We seek the biaxial strain in the (10-10) plane at which Al3SbAs2 (P3m1) has a maximum zone-centre phonon frequency without LO shift of 371 cm⁻¹ (tolerance 1 cm⁻¹). The maximum zone-centre phonon frequency without LO shift is calculated with r2SCAN, using VASP 6.6.1. The runs are restricted to 0, +0.5, +1 and +1.5 %, and no other settings are available.

The first run, at 0 %, gives 375 cm⁻¹. The first run, at the outermost setting, gave a value that is too high. With that, the search can only move in one direction. Next comes +0.5 %, with a result of 371 cm⁻¹. This falls within the tolerance, which ends the search.